Tuning the mean nearest-neighbour distance of LiNbO2 (P3m1) through the pressure

Our task concerns LiNbO2 (P3m1). We look for the pressure at which its mean nearest-neighbour distance is 2.0508 Å, within 0.0010 Å. The calculations use PBE+D3(BJ) and run in VASP. Only the following settings can be chosen for a run: 0, 2, 4 and 6 GPa.

We begin at 0 GPa. The first run gives 2.0604 Å. The current value is too high. Here the physics helps, since pressure usually brings the atoms closer together. The next setting is therefore 2 GPa. It gives 2.0540 Å. We moved in the right direction, but not far enough. The next run is further on, at 4 GPa. It gives 2.0475 Å. Between 2 GPa and 4 GPa there are no more settings to try. The target of 2.0508 Å sits between their two results. Both results fall outside the tolerance. We report 2 GPa as the closest, with 2.0540 Å. A straight line through both results meets the target near 3.0 GPa.